**A crystal with a set band gap among crystals that contain hafnium**

Search among 10 crystals that contain hafnium for a band gap of 4.08 eV within 0.20 eV, calculating one candidate at a time with PBE in CP2K. Each candidate already has a calculated formation energy, listed below.

```
candidate           formation energy (eV/atom)
Zr3HfO8 (Pmm2)                           -3.45
SrCaHf2O6 (Pmm2)                         -3.37
Zr2HfNb2O10 (R-3m)                       -2.94
HfGeO4 (Pc)                              -2.52
HfRu5 (F-43m)                             0.12
HfSi4C5 (R3m)                            -0.15
Hf3Ge4Sn (P-43m)                          0.34
HfTi2CN2 (Imm2)                          -1.57
ScHf3Al2Ga2 (C2/m)                       -0.38
Hf3Si3N8 (Imm2)                          -1.13
```

In earlier results for crystals that contain hafnium, the band gap is mostly smaller when the formation energy is higher. This is used to pick candidates.

1. The first candidate, Zr2HfNb2O10, gives 0.00 eV.
2. The value lies below the target, and a candidate with a lower formation energy is taken: Zr3HfO8 (-3.45 eV/atom), which gives 4.10 eV.

This crystal meets the target of 4.08 eV within tolerance. Search ends.